The aim was to find the pressure at which the mean nearest-neighbour distance of TiBiO3 (cubic perovskite) reached 2.107 Å, within 0.001 Å. This was answered with PBEsol calculations in Quantum ESPRESSO 7.5. The set of settings was fixed in advance at 0, 2, 4 and 6 GPa, so runs could be made at these values only.

The first run, at 0 GPa, gave 2.121 Å. The result up to this point was too high, and pressure usually brings the atoms closer together. The search therefore went on with 2 GPa, which gave 2.114 Å.

The last two runs, joined by a straight line, met the target near 4.0 GPa. The next run used 4 GPa, as near as was available, and gave 2.108 Å. This was close enough to 2.107 Å, and the search was closed after three runs.

All runs described above are listed below in the order in which they were made.

| pressure (GPa) | mean nearest-neighbour distance (Å) |
|---|---|
| 0 | 2.121 |
| 2 | 2.114 |
| 4 | 2.108 |